**Screening crystals that contain selenium by maximum zone-centre phonon frequency without LO shift**

Among 9 crystals that contain selenium, one with a maximum zone-centre phonon frequency without LO shift of 269 cm⁻¹ is sought, within 5 cm⁻¹. The maximum zone-centre phonon frequency without LO shift comes from Stillinger-Weber runs in LAMMPS 22 Jul 2025, one candidate after the other. From earlier calculations, the volume per atom is known for every candidate:

| candidate | structure | volume per atom (Å³) |
|---|---|---|
| Cd7HgTe2Se6 | Amm2 | 29.2 |
| Zn2CdHg3Se6 | P3m1 | 26.1 |
| Zn7Se3S4 | R3m | 21.1 |
| Cd6TeSeS4 | R3 | 26.7 |
| Zn3CdHg2Se6 | Cm | 25.2 |
| ZnCd2Te2Se | I-4m2 | 29.9 |
| Hg4Te3Se | P3m1 | 32.2 |
| ZnCd2Hg2Se5 | Imm2 | 26.8 |
| Hg8Te2Se3S3 | P3m1 | 28.1 |

In earlier results for crystals that contain selenium, volume per atom and maximum zone-centre phonon frequency without LO shift mostly move in opposite directions. A candidate with a larger volume per atom is therefore expected to have a lower maximum zone-centre phonon frequency without LO shift.

1. The search starts with ZnCd2Hg2Se5, which gives 303 cm⁻¹.
2. The result exceeds the target, so a crystal with a larger volume per atom follows. Hg8Te2Se3S3, with 28.1 Å³, gives 333 cm⁻¹.
3. Hg8Te2Se3S3 breaks the rule of thumb by moving away from the target. The volume per atom is not the only factor. The search continues from here. Since the value is too high, ZnCd2Te2Se is tried next for its larger volume per atom of 29.9 Å³. It gives 266 cm⁻¹.

ZnCd2Te2Se meets the target with 266 cm⁻¹, after three runs.